For WO3 (ReO3 type), the question is which biaxial strain in the (111) plane gives a mean nearest-neighbour distance of 1.9051 Å within 0.0010 Å. Each run is a PBEsol+SOC calculation in the unnamed code. The answer is limited to the computed settings, which are 0, +1.2, +2.4 and +3.6 %.

The search begins at 0 % with a result of 1.8990 Å. The value so far is too low. Since stretching a crystal usually moves its atoms apart, the next run uses +1.2 %, which gives 1.9054 Å.

This value is close enough to 1.9051 Å, so no further runs are needed. Total: two runs. Interpolating between runs gives about +1.14 % for exactly 1.9051 Å.